Search over strain along [0001] under uniaxial stress for the transverse strain of TaSi3C4 (P3m1)

The question was at which strain along [0001] under uniaxial stress the transverse strain of TaSi3C4 (P3m1) reached 0.41 %, within 0.03 %. It was answered with PET-MAD-S 1.6 calculations in UPET. Runs were available for -1.6, -0.8, +0.8 and +1.6 %, and only for these.

Starting at −0.8 %, the calculation returned 0.19 %. −1.6 % was run next and gave 0.39 %. It lay on the side indicated by physics, since a crystal that is stretched in one direction usually shrinks across it and the value so far had been too low. The result lay within the tolerance of the target, so no further runs were made.